## Search over thickness of a film with (001) faces for a target density of states near the Fermi level of Au (fcc)

At which thickness of a film with (001) faces does the density of states near the Fermi level of Au (fcc) reach 0.316 states/eV per atom, within 0.005 states/eV per atom? Calculations with PBEsol in Quantum ESPRESSO are used to find it. Only the settings 4.1, 6.1, 8.2 and 10.2 Å are available for runs.

The first run, at 4.1 Å, gives 0.372 states/eV per atom. Because the first run sat at the edge of the range and its value was too high, the search can only move in one direction. 8.2 Å is next and yields 0.283 states/eV per atom. The results at 4.1 Å and 8.2 Å lie on either side of the target. A run at 6.1 Å gives 0.314 states/eV per atom. That meets the target of 0.316 states/eV per atom. Search complete.